Selecting among crystals that contain thallium by their refractive index

The aim is to find, among 10 crystals that contain thallium, a crystal whose refractive index is 1.923 to within 0.030. Candidates were calculated one after another using PBEsol in the unnamed plane-wave code. Values of the band gap from earlier calculations are available for all candidates and are shown in the table.

```
candidate             band gap (eV)
NbTlO4 (P2/c)                  2.19
CsKTl2O2 (P-1)                 1.26
TlCl (rock salt)               2.09
KLi3Tl2I3Br3 (Cm)              2.50
Cs3KTl4O4 (P1)                 1.33
Al2TlAgF8 (I4/mmm)             2.96
Cs3TlSn2Cl12 (P-4m2)           2.52
CsK3Tl4O4 (P1)                 1.20
CsTl3Sn2Cl12 (P-4m2)           2.35
Tl2ICl (Amm2)                  1.44
```

In earlier results for crystals that contain thallium, crystals with a larger band gap have mostly shown a lower refractive index. This observation is used to choose among the candidates.

The first candidate is Al2TlAgF8, whose refractive index comes out as 1.659.

The next candidate is CsTl3Sn2Cl12, selected for its smaller band gap of 2.35 eV, since the previous value was too low. Its result is 1.934.

The result falls within the tolerance, so this crystal is the one that was looked for, and the search ends after two runs.